We search 11 crystals that contain germanium for one with a formation energy of -0.475 eV/atom. A deviation of up to 0.030 eV/atom is accepted. Each candidate is calculated in turn with PET-OMAD-S in UPET.

The mean nearest-neighbour distance of every candidate is known from earlier calculations. It is shown below.

| candidate | structure | mean nearest-neighbour distance (Å) |
|---|---|---|
| VWSi3Ge | Amm2 | 2.57 |
| Hf3Si5Ge4C4 | Pm | 2.10 |
| Si4GeSnC4 | Cm | 1.96 |
| TiTaSiGe | Pmmm | 2.57 |
| TiWSiGe | Pmm2 | 2.61 |
| TaSi5Ge6 | P-4m2 | 2.41 |
| ZrSi3Ge3C | P3m1 | 2.23 |
| ScGaGe | P6_3/mmc | 2.68 |
| Ge2TeSe | R-3m | 2.83 |
| RbGeI3 | cubic perovskite | 3.15 |
| Pt8Si5Ge3 | Pm | 2.44 |

Within crystals that contain germanium, crystals with a larger mean nearest-neighbour distance mostly show a lower formation energy. This comes from earlier results. It guides which candidate we try. The first candidate is ZrSi3Ge3C. Its formation energy comes out at 0.000 eV/atom. The value is too high. We therefore choose a crystal with a larger mean nearest-neighbour distance. That crystal is ScGaGe, with 2.68 Å. It gives -0.474 eV/atom. The result lies within the tolerance. So this is the crystal sought.